# Crystals of four elements: identification of a crystal with a specified effective hole mass

Calculations with SCAN in GPAW 26.7.0 were performed for one candidate at a time, to identify which of 12 crystals of four elements has an effective hole mass of 0.362 mₑ within 0.070 mₑ. Atomic positions and cell parameters were taken from earlier relaxations with PBE.

Earlier calculations give the following values of the minimum direct gap for the candidates.

```
candidate           minimum direct gap (eV)
BeCd3Se2S2 (P3m1)                       1.4
MgZn2CdSe4 (P-42m)                      1.7
Li2NbBiO6 (R-3)                         1.8
Al4SbAsP2 (Cm)                          1.2
Mg2GeSnO6 (R3)                          3.0
Ba2ZrTiO6 (Fm-3m)                       2.7
AlGaInN3 (Cm)                           1.6
AlGa2AsP2 (P3m1)                        1.5
Sc2GaInO6 (R3)                          3.6
Al3SbAsP (P3m1)                         1.0
AgHgAsS3 (Cc)                           1.5
KAs4IO6 (P6/mmm)                        3.2
```

Among crystals of four elements, a larger minimum direct gap has mostly gone with a larger effective hole mass in earlier results, and the selection was made accordingly.

First, Ba2ZrTiO6 was calculated. The result is 1.215 mₑ.

Too high. Moving to a smaller minimum direct gap, the next candidate is MgZn2CdSe4 (1.7 eV), which yields 0.330 mₑ.

This crystal meets the criterion, and the search stops here.